Question: at which share of C replaced by Si does the mean nearest-neighbour distance of NbC (rock salt) reach 2.485 Å, within 0.020 Å? The answer is obtained from PET-OMAD-S calculations in UPET. Calculations are available only at 0, 50, 75 and 100 %.

At 0 %, the calculation yields 2.226 Å. Run 1 was placed at a boundary setting and returned a value below the target. All remaining candidates lie on one side of it. The next run, at 50 %, returned 2.393 Å. A straight line through the last two results puts the target near 78 %. At 75 %, the nearest setting available, the value is 2.477 Å. This is within the tolerance of the target, and the search ends.